## Which biaxial strain in the (100) plane gives RuCS (Pmn2_1) the wanted density

The goal is to find the biaxial strain in the (100) plane at which the density of RuCS (Pmn2_1) comes to 7.185 g/cm³, give or take 0.020 g/cm³. The tool for this is PET-MAD-S 1.6, run in UPET. The calculations could be run only at -3.6, -2.4, -1.2 and 0 %.

The search begins at 0 %, which gives 6.800 g/cm³. A known effect guides the next step: stretching a crystal usually lowers its density. The value so far is too low. So the search moves to −2.4 %. That run gives 7.046 g/cm³. By a linear estimate, the target lies near −3.8 %. The next run uses the closest setting, −3.6 %. It returns 7.177 g/cm³. It lies within the tolerance of the target. No further run is needed.